This search runs through 11 crystals of space group F222 that contain silicon, one calculation at a time, until one has a transverse speed of sound of 5.460 km/s, within 0.060 km/s. All calculations use PBEsol in the unnamed code. The table below gives the mean nearest-neighbour distance for each candidate, taken from earlier calculations.

```
candidate   mean nearest-neighbour distance (Å)
TiVSi4                                     2.48
TiNbSi4                                    2.53
MoSiGe                                     2.58
HfTiSi2Ge2                                 2.62
TiVSi2Ge2                                  2.53
HfTiSi4                                    2.57
WSiGe                                      2.62
TiWSi4                                     2.50
ZrTiSi2Ge2                                 2.63
TiNbSi2Ge2                                 2.57
ScVSi4                                     2.54
```

For crystals of space group F222 that contain silicon, earlier results suggest a useful rule: where the mean nearest-neighbour distance is larger, the transverse speed of sound is mostly lower. This helps decide which candidate to try.

The first candidate is WSiGe, whose transverse speed of sound comes out at 3.030 km/s. The last result lies below the target, which calls for a smaller mean nearest-neighbour distance. The candidate TiVSi4, at 2.48 Å, yields 5.460 km/s. The target of 5.460 km/s has now been reached closely enough, and this crystal ends the search after two runs.